Dependence of the volume per atom of YMg (CsCl type) on the strain along [110] under uniaxial stress

For YMg (CsCl type), the strain along [110] under uniaxial stress is varied until the calculated volume per atom equals 27.85 Å³ within 0.02 Å³. All runs use r2SCAN in the unnamed plane-wave code. Calculations are available only at the settings 0, +0.8, +1.6 and +2.4 %.

The search begins at 0 %, where the result is 27.75 Å³. The value so far is too low. Since stretching a crystal usually gives it more volume, the next run used +0.8 %, which gave 27.86 Å³.

Since this value is within the tolerance of the target value, no further runs are needed. Exactly 27.85 Å³ would correspond, by interpolation between the runs, to about +0.727 %.